Here the target is a minimum direct gap of 1.911 eV, within 0.060 eV. There are 12 films that contain phosphorus to choose from. We work through them one at a time with r2SCAN+D3(BJ) in the unnamed plane-wave code.

From earlier calculations we have the mean nearest-neighbour distance of all candidates. The table lists them.

\begin{tabular}{lrrr}
\hline
candidate & crystal structure & film & mean nearest-neighbour distance (Å) \\
\hline
GaInP2(11-20) & P3m1 & 10.0 Å & 2.3836 \\
LiZnP(110) & half-Heusler & 6.1 Å & 2.4056 \\
GaAlP2(110) & I-42d & 9.6 Å & 2.3330 \\
Ga3Sb2P(010) & Imm2 & 18.7 Å & 2.4507 \\
Al2SbP(11-20) & R3m & 6.2 Å & 2.4162 \\
BeSnP2(110) & I-42d & 7.6 Å & 2.2262 \\
Al2GaAsP2(010) & Imm2 & 5.9 Å & 2.3571 \\
AlGa2P3(100) & Imm2 & 11.7 Å & 2.3321 \\
Ca2PN3(001) & Cmce & 5.6 Å & 1.8537 \\
In5AsP3N(010) & Imm2 & 6.1 Å & 2.4275 \\
AlGa4P5(100) & Imm2 & 5.8 Å & 2.3289 \\
ZnP2(100) & Pna2\_1 & 9.2 Å & 2.2187 \\
\hline
\end{tabular}

Among films that contain phosphorus, a larger mean nearest-neighbour distance mostly goes with a smaller minimum direct gap. We use this to choose the next candidate. Start with AlGa4P5(100). The calculated minimum direct gap is 0.971 eV. The value falls short. We choose BeSnP2(110) next, since its mean nearest-neighbour distance, 2.2262 Å, is smaller. It gives 1.315 eV. Too low. The next candidate should have a smaller mean nearest-neighbour distance. We take ZnP2(100) (2.2187 Å), which gives 1.882 eV. This is the crystal we were looking for.